**Search for a target formation energy among crystals of space group Cmm2**

Which of 12 crystals of space group Cmm2 has a formation energy of -1.788 eV/atom, within 0.100 eV/atom? The formation energy is calculated for one candidate at a time with PBE in CP2K.

From earlier calculations, the candidates have the following mean nearest-neighbour distances.

```
candidate	mean nearest-neighbour distance (Å)
Ta3NbWMo3	2.77
Si2GeSnO8	1.83
TaCu3Se2S2	2.37
Hf2SiGeO8	1.89
Li3NbTe2S2	2.46
HfSiGeSnO8	1.89
Si5Sn2C	2.23
Ta2Si2Ge3C	2.29
Al2In2Sb3As	2.66
SiGePb2O8	1.92
CrWO6	1.71
HfSi2GeO8	1.83
```

In earlier results for crystals of space group Cmm2, those with a larger mean nearest-neighbour distance mostly showed a higher formation energy. Candidates are chosen with this in mind. TaCu3Se2S2 is taken first and gives -0.610 eV/atom. The value is too high. SiGePb2O8 is calculated next, because its mean nearest-neighbour distance of 1.92 Å is smaller. The result is -1.280 eV/atom. To lower the result, CrWO6, with a smaller mean nearest-neighbour distance of 1.71 Å, is calculated next: -1.814 eV/atom. It is thus the crystal sought, found after three runs.